### ScPdSb (half-Heusler): the share of Pd replaced by Pt required for a prescribed density

The aim was to find the share of Pd replaced by Pt that brings the density of ScPdSb (half-Heusler) to 9.6 g/cm³, within a tolerance of 0.1 g/cm³, on the basis of PBEsol calculations carried out in the unnamed plane-wave code. Runs can be carried out only at 0, 25, 50, 75 and 100 %, with no intermediate settings.

The search starts at 75 % with a result of 9.0 g/cm³. This is too low, and since a single run does not show which direction to take, a second run was made at 100 %, giving 9.6 g/cm³. This agrees with the target of 9.6 g/cm³ within the tolerance, and the search therefore ends here.